Matching a wanted band gap among crystals of four elements

Which of 11 crystals of four elements has a band gap of 3.905 eV, within 0.100 eV? To find out, the band gap is calculated with HSE06 in VASP, one candidate at a time. These calculations start from structures that had already been relaxed with PBEsol. The mean atomic mass of every candidate is already known and listed below.

```
candidate	mean atomic mass (u)
Hf2GeSnO8 (P2/m)	56.36
InBSbAs (Pmm2)	80.58
TiSnPb2O6 (Pmm2)	67.70
HfSi4GeN8 (I-4)	33.97
AlGa3In2P6 (Cm)	54.30
Al3InSb2As2 (Pm)	73.64
CsInP2S6 (Imm2)	50.20
GaIn2As2P (I-4m2)	80.03
Sn6Te3SeS4 (P1)	93.02
MgCdSnO3 (P3m1)	50.57
YSc2In3N6 (C2/m)	50.61
```

The search is guided by earlier results for crystals of four elements, in which a higher mean atomic mass usually came with a smaller band gap. Calculated first, InBSbAs yields a band gap of 0.000 eV. That is too low, so the next candidate should have a lower mean atomic mass: HfSi4GeN8, at 33.97 u. It gives 3.858 eV. The answer is HfSi4GeN8: its value of 3.858 eV meets the target, found after two runs.